Search for a target minimum direct gap among crystals of space group R3m

Using HSE12s in the unnamed code, the minimum direct gap is calculated for candidates from a set of 8 crystals of space group R3m, one after another, until one reaches 4.13 eV within 0.09 eV. The atomic positions and cell shapes were optimized in advance with another method, r2SCAN.

The following table gives the known mean atomic mass of every candidate.

| candidate | mean atomic mass (u) |
|---|---|
| KLiNb2O6 | 32.8 |
| ZnS | 48.7 |
| KNaNb2O6 | 34.4 |
| Zn5Cd2Se7 | 78.9 |
| Zn5Cd2Te7 | 103.2 |
| Zn5Cd2S7 | 55.4 |
| CsKNb2O6 | 45.4 |
| RbKNb2O6 | 40.6 |

Among crystals of space group R3m, a higher mean atomic mass has mostly gone with a smaller minimum direct gap in earlier results, and the search makes use of this.

1. Starting with Zn5Cd2S7, the search obtains a minimum direct gap of 2.68 eV.
2. This is too low, so the next candidate should have a lower mean atomic mass: KLiNb2O6, with 32.8 u. It gives 4.19 eV.

With 4.19 eV, KLiNb2O6 meets the target of 4.13 eV, after two runs in all.